**Which of the crystals of three elements has the wanted band gap?**

Which of 16 crystals of three elements has a band gap of 5.4 eV, within 0.2 eV? The band gap is calculated with r2SCAN in VASP, one candidate at a time. The crystal structures were relaxed beforehand with LDA, a different method from the one used for these values.

Each candidate's mean atomic mass is given below. It does not need to be calculated:

| candidate | mean atomic mass (u) |
|---|---|
| Sc2VN3 (P-3m1) | 30.5 |
| LaTaO4 (P2_1/c) | 64.0 |
| Si2GeO6 (C222) | 25.0 |
| MnFeCo6 (P4/mmm) | 58.0 |
| La2I3F3 (Amm2) | 89.4 |
| Li2TeO3 (Cc) | 31.6 |
| Hf4CN3 (Pm-3m) | 96.0 |
| MgGeO3 (R-3) | 29.0 |
| Ga2InAs3 (Imm2) | 79.8 |
| LaH3O3 (P6_3/m) | 27.1 |
| AlB5N6 (Cm) | 13.8 |
| MgZnO2 (P4/mmm) | 30.4 |
| ZnPtSn2 (P-3m1) | 124.5 |
| MgZnO2 (C2/m) | 30.4 |
| Hf2CN (R-3m) | 95.7 |
| MgCdSe2 (R3m) | 73.7 |

Earlier results for crystals of three elements show that those with a higher mean atomic mass mostly have a smaller band gap, and this guides the choice.

We start with MgZnO2 (P4/mmm). Its band gap comes out as 2.5 eV. With the value below the target, AlB5N6 is chosen for its lower mean atomic mass of 13.8 u. It yields 5.2 eV. AlB5N6 meets the target of 5.4 eV with 5.2 eV, after two runs.